## Finding the biaxial strain in the (001) plane that gives TiNbN2 (P4/mmm) a chosen volume per atom

The target is a volume per atom of 9.76 Å³ for TiNbN2 (P4/mmm), within 0.02 Å³, and the variable to adjust is the biaxial strain in the (001) plane. Each run was a calculation with optB86b-vdW in VASP. Because the available runs cover just -2.4, -1.6, -0.8 and 0 %, the question can only be answered to the resolution of these settings.

I started at 0 %, which gives 10.12 Å³.

It is known that stretching a crystal usually gives it more volume. As the result up to this point was too high, this pointed towards −1.6 %, which gave 9.87 Å³.

The last two runs, joined by a straight line, point to about −2.30 %. At −2.4 %, the closest setting to that, the value is 9.75 Å³.

As this falls within the tolerance, no further runs were needed.